## Finding a target density among crystals that contain phosphorus

The task is to find, among 11 crystals that contain phosphorus, a crystal with a density of 3.977 g/cm³, give or take 0.090 g/cm³. Calculations with GFN1-xTB, carried out in tblite, are made for one candidate after another.

Each candidate's mean atomic mass, known beforehand, appears in the table that follows.

| candidate | mean atomic mass (u) |
|---|---|
| Al4Ga3As5P2 (Cm) | 53.83 |
| In7As2P3N2 (Imm2) | 76.75 |
| AlGa2InP4 (P222) | 50.64 |
| Ga4SbAs2P (Pm) | 72.68 |
| AlGa2As2P (Pm) | 57.87 |
| B5As2P3 (R3m) | 29.68 |
| BP (WC type) | 20.89 |
| AlGaAsP (Pc) | 50.65 |
| AlB3P4 (Pmm2) | 22.91 |
| Ga4SbAsP2 (P-42m) | 67.19 |
| In4As2PN (P-42m) | 81.76 |

Since earlier results for crystals that contain phosphorus show that a higher mean atomic mass mostly goes with a higher density, the mean atomic mass of each candidate serves as a guide in choosing which one to try. The search begins with AlB3P4, which yields 2.024 g/cm³. Because the last value is too low, the next candidate should have a higher mean atomic mass. Ga4SbAsP2, at 67.19 u, is chosen and yields 4.582 g/cm³. The linear estimate based on the two most recent results is a mean atomic mass of about 56.72 u. AlGa2As2P comes closest among the remaining crystals, at 57.87 u, and gives 4.219 g/cm³. If the last two results are joined by a straight line, the target falls at a mean atomic mass of about 51.66 u. The nearest candidate still available is AlGaAsP, at 50.65 u, with a result of 3.785 g/cm³. A linear estimate from the last two results places the target at a mean atomic mass of roughly 53.84 u. Among those left, Al4Ga3As5P2, with 53.83 u, is nearest, and its result is 4.008 g/cm³. This crystal is therefore the one the search was looking for.